## Which of the crystals of three elements has the wanted refractive index

This search looks among 10 crystals of three elements for one with a refractive index of 2.942, within 0.060. Candidates are calculated one by one with PBE in ABINIT. Earlier calculations report the minimum direct gap for all candidates. The values are collected in the following table.

```
candidate                  minimum direct gap (eV)
NaZnF3 (cubic perovskite)                    5.229
ScPO4 (I4_1/amd)                             4.782
Al2AsP (Cm)                                  1.750
CaCN2 (R-3m)                                 4.362
NaLiS (half-Heusler)                         3.042
KNO3 (R3m)                                   3.001
Al5InP6 (P31m)                               2.084
Li2BrCl (R-3m)                               5.005
Al5GaN6 (P31m)                               3.635
SrZrO3 (cubic perovskite)                    3.637
```

For crystals of three elements, earlier results link the minimum direct gap and the refractive index. A larger minimum direct gap mostly means a lower refractive index. The choice of candidates follows this rule.

The first candidate is CaCN2. Its refractive index comes out at 1.832.

Too low. A crystal with a smaller minimum direct gap is next. Al2AsP has 1.750 eV and gives 2.960.

This is the crystal we were looking for. No more candidates are needed.